Search over biaxial strain in the (001) plane for a target volume per atom in TaAs (I4_1md)

Goal: a volume per atom of 16.98 Å³ (within 0.02 Å³) for TaAs (I4_1md), reached by changing the biaxial strain in the (001) plane. Calculations were done with PBEsol in GPAW 26.7.0. Only the settings -0.8, 0, +0.8 and +1.6 % were available for the runs.

A first run was made at 0 % and gave 17.10 Å³. Because stretching a crystal usually gives it more volume and the last result was too high, the next setting followed directly: -0.8 %. Its run gave 16.97 Å³. The value was within the tolerance, so we stopped after two runs.